The goal is a mean nearest-neighbour distance of 2.0018 Å for NbB2 (P6/mmm), within 0.0003 Å. We vary the biaxial strain in the (11-20) plane and calculate each setting with PBEsol in Quantum ESPRESSO 7.5. The workflow accepts only -1, 0, +1 and +2 % as settings, so the answer has to come from this list.

The first run, at 0 %, gives 2.0011 Å.
The current value is too low. Physics tells us that stretching a crystal usually moves its atoms apart. On that basis we pick +2 % next and get 2.0048 Å.
The target lies between the results at 0 % and +2 %, so we try +1 %, which lies between them. It gives 2.0028 Å.
Our runs at 0 % and +1 % enclose 2.0018 Å, but both miss it by more than the tolerance, and no setting lies between them. We therefore report 0 % as the closest, with 2.0011 Å. A linear estimate places 2.0018 Å at about +0.4 %.